## Which of the crystals of space group I4_1/amd has the wanted density

The target is a density of 7.173 g/cm³, within 0.100 g/cm³. There are 11 crystals of space group I4_1/amd to choose from. Candidates are calculated one by one, using PBEsol in VASP.

Each candidate comes with a known mean atomic mass. The values are listed here.

| candidate | mean atomic mass (u) |
|---|---|
| MgMoO4 | 30.7 |
| LiAg | 57.4 |
| LiInSe2 | 69.9 |
| BaNa4N2 | 36.8 |
| Cu2SiO4 | 31.3 |
| GaAlN2 | 31.2 |
| Si2Ge | 42.9 |
| VInO4 | 38.3 |
| LiScSe2 | 52.5 |
| Sb | 121.8 |
| SiSn2 | 88.5 |

Among crystals of space group I4_1/amd, a higher mean atomic mass mostly goes with a higher density. Earlier results show this. We use it to pick the next candidate.

LiScSe2 is calculated first. The result is 4.401 g/cm³.

Too low. The next candidate needs a higher mean atomic mass. That is Sb, at 121.8 u. Its result is 7.162 g/cm³.

This is the crystal we were looking for.